For Cd2SeS (P3m1), we looked for the biaxial strain in the (0001) plane at which the volume per atom was 27.112 Å³, give or take 0.030 Å³. We ran PET-OMat-S+D3(BJ) in UPET at one setting after another. We could only run calculations at -1, -0.5, 0, +0.5 and +1 %, so we limited the search to these settings.

We began with a run at 0 %, which gave 26.908 Å³. At this point the value was too low. We knew that stretching a crystal usually gives it more volume, so we chose +0.5 % as the next setting, on the side that this pointed to. It gave 27.059 Å³. Still short of the target, we kept going in the same direction to +1 %. The result was 27.202 Å³. The results for +0.5 % and +1 % lay on either side of the target of 27.112 Å³, but each was outside the tolerance. Because +0.5 % and +1 % were adjacent settings, the search stopped here. The nearest result came from +0.5 %, at 27.059 Å³. Interpolating linearly, we found that the target would be met at about +0.69 %.